At which share of As replaced by Sb does the formation energy of Al4As3P (I-42m) come to -0.407 eV/atom, within 0.020 eV/atom? This is determined with PBEsol in VASP 6.6.1. Computations were restricted to 0, 33.3, 66.7 and 100 %.

At 66.7 %, the first run yields -0.284 eV/atom. The value is too high. Since a single run gives no direction, a second run follows at 100 %, giving -0.200 eV/atom.

From a straight line through the last two results, the target lies at about 18 %. We run at 33.3 %, the nearest setting available, and obtain -0.360 eV/atom. A linear estimate from the last two runs puts the target at about 14 %. The nearest setting available is 0 %, which gives -0.467 eV/atom. The search ends without a match: 0 % and 33.3 % are adjacent settings whose results bracket -0.407 eV/atom, but both lie outside the tolerance. 33.3 % comes closest, at -0.360 eV/atom, and a straight line between the two results meets the target near 19 %.